Runs with GFN1-xTB in tblite 0.8.0 are used to find the pressure at which the change in volume per atom of BP (zinc blende) equals -1.23 % within 0.20 %. Calculations are available only at the following settings: 2, 4, 6 and 8 GPa.

At 4 GPa, the result is -2.31 %.
The result falls short of the target. A second run at 8 GPa, needed to find the direction, yields -4.36 %.
A straight line through the last two runs reaches the target at about 1.9 GPa. The nearest available setting is 2 GPa, which gives -1.23 %.
That falls within the tolerance, which ends the search. It took three runs in total.